Finding a crystal with a given minimum direct gap among crystals of three elements

Among 10 crystals of three elements, which one has a minimum direct gap of 5.26 eV, within 0.10 eV? Calculations with HSE06@PBE in GPAW 26.7.0 check one candidate at a time. All structures had been relaxed with PBE first. That is a different method from the one used here. The table below gives the known mean atomic mass of each candidate.

```
candidate  structure  mean atomic mass (u)
In2BrCl       P4/mmm                 86.25
Ga2TeS2       I4_1md                 66.23
Cs4P3Br3          Cm                 86.43
GeSnO4          P2_1                 42.56
Zn3P2O8         C2/c                 29.70
HfGeO4        P2_1/m                 52.52
ZrGeO3          Amm2                 42.37
Pb4Se3S        Pm-3m                137.22
Cs2PtC2        P-3m1                 96.98
BeAl2O4         Pnma                 18.14
```

We choose by mean atomic mass. For crystals of three elements, a higher mean atomic mass has mostly gone with a smaller minimum direct gap.

1. The first candidate is ZrGeO3. Its minimum direct gap comes out as 4.20 eV.
2. The result is below the target. We pick a crystal with a lower mean atomic mass. This is Zn3P2O8, at 29.70 u. It gives 5.30 eV.

This crystal matches the target. The search ends.